Among 11 crystals of space group Cm, we look for one with an effective electron mass of 0.228 mₑ within 0.050 mₑ. The effective electron mass is calculated for one candidate at a time with PBE in VASP 6.6.1.

For each candidate, the band gap has been calculated before. These values are summarised in the table that follows.

| candidate | band gap (eV) |
|---|---|
| ScInO3 | 2.245 |
| La2SiGeO7 | 4.294 |
| YSc3ZrHfO10 | 4.439 |
| AlGa7As5P3 | 0.743 |
| Al3BiO6 | 1.500 |
| Si3Ge | 0.329 |
| MgSnBi2O6 | 2.635 |
| K4P3Cl3 | 1.943 |
| Pt2Sn2SeS7 | 0.738 |
| Li4SiGeTe6 | 0.768 |
| Y2ScInN4 | 0.988 |

Earlier results for crystals of space group Cm show that those with a larger band gap mostly have a larger effective electron mass. This guides the choice among the candidates.

For ScInO3, the first candidate, the effective electron mass is 0.322 mₑ.

The result is above the target. A smaller band gap is chosen next: K4P3Cl3, with 1.943 eV, which gives 1.466 mₑ.

Against expectation, the result for K4P3Cl3 is further from the target. The band gap gives only a rough guide. Since the value is too high, Si3Ge is taken next for its smaller band gap of 0.329 eV. The result is 0.247 mₑ.

This crystal is the one that was sought. Its value matches the target of 0.228 mₑ within the tolerance.